Searching crystals that contain platinum for a chosen bulk modulus

Out of 16 crystals that contain platinum, one with a bulk modulus of 124.9 GPa is sought, within 5.0 GPa. Each candidate is calculated in turn with MACE-MPA-0 in MACE 0.3.16.

Previous calculations provide the volume per atom for all candidates:

```
candidate              volume per atom (Å³)
NiPt2Ge2 (Amm2)                      15.435
CoNiPtRu (P4mm)                      12.925
Lu4CoNiPt2Sb4 (R3m)                  21.681
CoPtW6 (P4/mmm)                      15.137
YZnPt (I4mm)                         19.777
Ti2Co3PtIr2 (C2/m)                   13.500
Pd3PtSi4 (Pm)                        14.842
Al2NiPt (P2_1)                       13.643
ZrNi2PtSi4 (Pm)                      14.745
PtIr3Si2Ge2 (Amm2)                   14.526
CoNi3PtGe (P3m1)                     12.253
Ta4PtSnC4 (P3m1)                     15.681
NiAu2Pt (P2/m)                       15.770
Fe3Co2Pt (P4/mmm)                    12.540
PdPt3S4 (Fmmm)                       19.159
Co4PtRu2Si2Ge2 (P3m1)                13.331
```

The search relies on a trend seen in earlier results for crystals that contain platinum. Those with a larger volume per atom mostly have a lower bulk modulus.

The search starts with Pd3PtSi4, which gives 153.8 GPa. That is too high, so the next candidate has a larger volume per atom: Ta4PtSnC4, with 15.681 Å³. It gives 123.6 GPa. This crystal meets the target, which ends the search after two runs.